The task is to determine the biaxial strain in the (0001) plane that brings the band gap of GaAlAs2 (P3m1) to 0.82 eV within 0.01 eV. All runs use PBE in FLEUR. Before these calculations, all structures had been relaxed with PBEsol. The set of permitted settings is -2.4, -1.6, -0.8 and 0 %. Runs outside this set are not possible.

A first calculation at -1.6 % returns 0.88 eV. With the value too high and no direction yet known, the next setting is -0.8 %. Result: 0.82 eV. The target of 0.82 eV is met within tolerance, and the search stops here.